At which pressure does the minimum direct gap of ZnPtO3 (Cmcm) reach 1.85 eV, within 0.01 eV? We answer this with calculations using r2SCAN in VASP. Only a fixed set of settings is available. These are 0, 2, 4 and 6 GPa.

The first setting tried is 0 GPa. It yields 1.83 eV.

The first run used the setting at one end of the range, and its result was too low. Only settings on one side of it are left. The next run uses 2 GPa. It gives 1.86 eV. This value is close enough to the target. No further runs are needed.